In this part we want to find the strain along [11-20] under uniaxial stress at which the density of Sr2Au2AsP (P-6m2) reaches 7.32 g/cm³, within 0.01 g/cm³. To answer this we ran calculations with GAM in VASP 6.6.1. Our choice was restricted to the settings we could actually run, which were -1.2, 0, +1.2 and +2.4 %.

At 0 %, the result is 7.36 g/cm³. So far the value is too high. We know that stretching a crystal usually lowers its density, so the next step was +2.4 %, which gave 7.27 g/cm³. Drawing a straight line through the last two results puts the target near +1.1 %, so we ran the closest available setting, +1.2 %, and got 7.32 g/cm³. This meets the target of 7.32 g/cm³ within the tolerance, which ends the search.